PET-MAD-S 1.6+D3(BJ) calculations in UPET are run on 9 crystals of space group C2/m, one at a time, until one shows a formation energy of -1.13 eV/atom within 0.04 eV/atom.

From earlier calculations, the candidates have the following volumes per atom:

```
candidate	volume per atom (Å³)
ScAuCl4	24.9
Sc4InN5	11.4
KHgSe	30.2
CdHgCl4	25.2
MgZnCl4	21.5
ScBiN2	13.8
Sc4GaN5	10.8
ScAuI4	34.0
Sc4AlN5	10.6
```

The choice follows a trend from earlier results for crystals of space group C2/m: where the volume per atom is larger, the formation energy is mostly higher as well.

We begin with MgZnCl4. Its formation energy comes out as -1.81 eV/atom. This is too low, so the next candidate has a larger volume per atom: ScAuI4, at 34.0 Å³. It gives -1.11 eV/atom. This crystal is the one that was looked for, so the search ends after two runs.